# Finding a match in formation energy among crystals that contain hafnium

I wanted one of 12 crystals that contain hafnium with a formation energy of -1.34 eV/atom, within 0.10 eV/atom. The candidates were calculated one by one with PBEsol in GPAW. For each candidate, the mean nearest-neighbour distance is already available from earlier calculations:

<table>
<tr><th>candidate</th><th>structure</th><th>mean nearest-neighbour distance (Å)</th></tr>
<tr><td>Hf2FePt3</td><td>R-3m</td><td>2.67</td></tr>
<tr><td>HfTiO4</td><td>R-3m</td><td>2.09</td></tr>
<tr><td>HfTi3O8</td><td>P3m1</td><td>1.82</td></tr>
<tr><td>Hf4Ti4CN7</td><td>Amm2</td><td>2.16</td></tr>
<tr><td>YHfC2</td><td>R-3m</td><td>2.36</td></tr>
<tr><td>CeHf</td><td>R-3m</td><td>3.18</td></tr>
<tr><td>Hf2TiNbO8</td><td>Pmmm</td><td>2.02</td></tr>
<tr><td>Zr2HfSnSe8</td><td>I-4</td><td>2.62</td></tr>
<tr><td>CaHf2PbO6</td><td>P4/mmm</td><td>2.22</td></tr>
<tr><td>HfTiS4</td><td>I4_1/amd</td><td>2.27</td></tr>
<tr><td>ZrHfNb2N4</td><td>P3m1</td><td>2.20</td></tr>
<tr><td>Hf2Pt2SeS7</td><td>Cm</td><td>2.43</td></tr>
</table>

For crystals that contain hafnium, earlier results suggest that those with a larger mean nearest-neighbour distance mostly have a higher formation energy too. That helps narrow down which candidate to try.

Hf2FePt3 comes first, at -0.72 eV/atom. That's too high, so next is a crystal with a smaller mean nearest-neighbour distance: Hf2Pt2SeS7, at 2.43 Å. It gives -0.90 eV/atom. The linear estimate from the last two results is a mean nearest-neighbour distance of about 1.84 Å. HfTi3O8 comes closest among those left, with 1.82 Å, and gives -3.02 eV/atom. A straight line through the last two results puts the target at a mean nearest-neighbour distance of about 2.30 Å. Of the candidates left, HfTiS4 is closest (2.27 Å), and it gives -1.23 eV/atom. A straight-line fit to the last two points suggests a mean nearest-neighbour distance of about 2.24 Å. That makes CaHf2PbO6 (2.22 Å) the best remaining pick, and it comes out at -2.88 eV/atom. After five runs, I have to report that the search came up empty. The results and the search rule both point to a mean nearest-neighbour distance somewhere between 2.22 Å and 2.27 Å, and there's no untried candidate in that interval. HfTiS4's value of -1.23 eV/atom was the nearest we got.